The question addressed by these PBEsol calculations in the unnamed code is at which pressure the minimum direct gap of Si3Ge3N8 (Pm) equals 3.393 eV, within a tolerance of 0.010 eV. Only the settings 0, 2, 4 and 6 GPa were available for the runs.

Starting from 0 GPa, the first result is 3.297 eV. The opening run sat at one end of the available settings, and the value it produced was too low. The remaining candidates all lie on one side, so 4 GPa comes next. Its result is 3.481 eV. According to a straight line through the previous two runs, the target lies at about 2.1 GPa. At 2 GPa, the setting closest to this, the calculation gives 3.392 eV. Since this falls within the tolerance, the search is finished.

The table below lists all runs described above, in the order in which they were made.

| pressure (GPa) | minimum direct gap (eV) |
|---|---|
| 0 | 3.297 |
| 4 | 3.481 |
| 2 | 3.392 |